### Ba2HfTiO6 (Amm2) and the biaxial strain in the (100) plane needed for a target volume per atom

We look for the biaxial strain in the (100) plane that brings the volume per atom of Ba2HfTiO6 (Amm2) to 13.607 Å³, within 0.010 Å³, using PBEsol calculations in VASP. Only the settings -1.5, -1, -0.5 and 0 % are available for calculation.

At 0 %, the calculation returns 13.703 Å³. The current value is too high. It is known that stretching a crystal usually gives it more volume, so the search shifts to −1 % and finds 13.511 Å³.

A linear estimate places the target around −0.50 %. We take the nearest setting, −0.5 %, and obtain 13.607 Å³. That is within the tolerance, so the search stops here.